This search covers 14 crystals that contain aluminium. The goal is a formation energy of -3.23 eV/atom, within 0.09 eV/atom. Each candidate is calculated in turn with SevenNet-0 in SevenNet 0.13.0. The mean atomic mass is already known for each candidate. It is listed below.

| candidate | structure | mean atomic mass (u) |
|---|---|---|
| ZrHfAl6 | Cmcm | 53.95 |
| AlGa2P3 | I-4m2 | 43.23 |
| Al9Ir2 | P2_1/c | 57.03 |
| AlGaCu2O4 | Pnnm | 35.97 |
| AlGaIn3P5 | Imm2 | 59.60 |
| Al5NiCu2Rh2 | C2/m | 52.65 |
| Zr10Al3P3 | P-62m | 67.88 |
| LuAlGa2O6 | R3 | 43.74 |
| AlGaIn2O6 | Cm | 42.23 |
| AlGaCu2O4 | P2/m | 35.97 |
| YScAl2O6 | P-3m1 | 28.38 |
| Al2PdRu | P4/mmm | 65.36 |
| Al5Cu4Ag3 | Cmm2 | 59.39 |
| Y2Sc4Al3InN10 | C2/m | 34.67 |

Candidates are chosen with one trend in mind. In earlier results for crystals that contain aluminium, those with a higher mean atomic mass mostly show a higher formation energy. Candidate one is Al2PdRu. Its calculated formation energy is -0.89 eV/atom. The value exceeds the target. The search moves to a lower mean atomic mass. Y2Sc4Al3InN10 has 34.67 u and gives -1.38 eV/atom. The last result is too high. A lower mean atomic mass should help, so YScAl2O6 (28.38 u) is calculated. It gives -3.27 eV/atom. This crystal is the one that was searched for.